The target is an elastic constant C12 of 116.8 GPa, within 3.0 GPa, among 8 crystals that contain gallium. Each candidate is calculated in turn with PET-OMat-S, using UPET 0.3.1. Earlier calculations give the volume per atom of each candidate, as listed below.

```
candidate     structure  volume per atom (Å³)
Ga2InSbAs2        I-4m2                 27.79
TiGa12             Im-3                 18.04
Mn2GaAg4Si         R-3m                 16.39
Ga6InN7            R-3m                 10.24
Al3Ga3As2PN3       P31m                 16.68
LaMn4Ga8         I4/mmm                 16.09
Ga3AsN4            P3m1                 12.87
CaLiGaP2          I-4m2                 18.75
```

In earlier results for crystals that contain gallium, crystals whose volume per atom is larger mostly had a lower elastic constant C12. The search follows this rule within the family. The first candidate is Al3Ga3As2PN3, with an elastic constant C12 of 54.2 GPa. With the result too low, Ga6InN7 is chosen for its smaller volume per atom of 10.24 Å³. It returns 118.1 GPa. That value meets the target of 116.8 GPa, so this crystal is the one looked for.